Elastic constant C44 as a selection criterion for crystals that contain tin

Problem: from 14 crystals that contain tin, find a crystal with an elastic constant C44 of 37.19 GPa (tolerance 3.00 GPa). The elastic constant C44 is computed with MACE-MPA-0 in MACE for one candidate at a time.

The volume per atom of each candidate is known from earlier calculations and is listed below.

```json
[
  {"candidate": "ScPdSn (half-Heusler)", "volume per atom (Å³)": 22.334},
  {"candidate": "Li4CdAu2Sn (R3m)", "volume per atom (Å³)": 17.434},
  {"candidate": "GeSnTeSe (R3m)", "volume per atom (Å³)": 28.625},
  {"candidate": "Si3GeSn2 (I-4m2)", "volume per atom (Å³)": 25.467},
  {"candidate": "FeCoSn2 (P6/mmm)", "volume per atom (Å³)": 17.378},
  {"candidate": "MgSnPbTe3 (P3m1)", "volume per atom (Å³)": 31.724},
  {"candidate": "ZrNbSnO6 (P3m1)", "volume per atom (Å³)": 11.630},
  {"candidate": "Ba4Sn5PbO15 (P4/mmm)", "volume per atom (Å³)": 14.523},
  {"candidate": "Ni6Cu2AuSn3 (P-3m1)", "volume per atom (Å³)": 13.858},
  {"candidate": "Sn3N4 (P31c)", "volume per atom (Å³)": 17.276},
  {"candidate": "AlFe6SnC2 (Fm-3m)", "volume per atom (Å³)": 11.100},
  {"candidate": "SnPb4Te2Se3 (R3m)", "volume per atom (Å³)": 31.680},
  {"candidate": "Li2SnN2 (P-3m1)", "volume per atom (Å³)": 10.351},
  {"candidate": "Co2NiSn (F-43m)", "volume per atom (Å³)": 13.119}
]
```

For crystals that contain tin, earlier results suggest that a larger volume per atom usually comes with a lower elastic constant C44, so the choice follows that trend.

The search begins with ZrNbSnO6, and the result is 95.31 GPa.

A candidate with a larger volume per atom should bring the value down. The next one is Si3GeSn2, whose volume per atom is 25.467 Å³, and it gives 34.82 GPa.

This crystal is the one sought, and the search ends.